## Which of the elemental crystals comes closest to a target bulk modulus?

Which of 11 elemental crystals has a bulk modulus of 197 GPa, within 9 GPa? The bulk modulus is calculated with PW91 in GPAW, one candidate at a time.

For each candidate, the volume per atom is available from earlier calculations, as listed here.

\begin{tabular}{lrr}
\hline
candidate & structure & volume per atom (Å³) \\
\hline
Ag & fcc & 17.799 \\
Rh & fcc & 14.182 \\
Si & Ia-3 & 18.539 \\
Sn & diamond & 36.410 \\
Nb & bcc & 18.001 \\
Li & bcc & 20.424 \\
Au & fcc & 18.222 \\
Si & diamond & 20.471 \\
Te & P3\_221 & 34.657 \\
Ti & fcc & 17.260 \\
Ir & fcc & 14.496 \\
\hline
\end{tabular}

We can be guided by a trend seen before in elemental crystals: those with a larger volume per atom mostly have a lower bulk modulus. A calculation for Si (Ia-3) comes first and yields 83 GPa. We are below the target, so we move to Ir, with a smaller volume per atom of 14.496 Å³. Its result is 347 GPa. The linear estimate from the last two results is a volume per atom of about 16.793 Å³. We take Ti, whose volume per atom of 17.260 Å³ is nearest, and obtain 109 GPa. Let us take stock. The rule behind the search, applied to the results we have, says the wanted crystal should have a volume per atom from 14.496 Å³ to 17.260 Å³. Checking the untried candidates shows that none has a value there. The search therefore finishes without a match, and the closest result is still Ti's, at 109 GPa.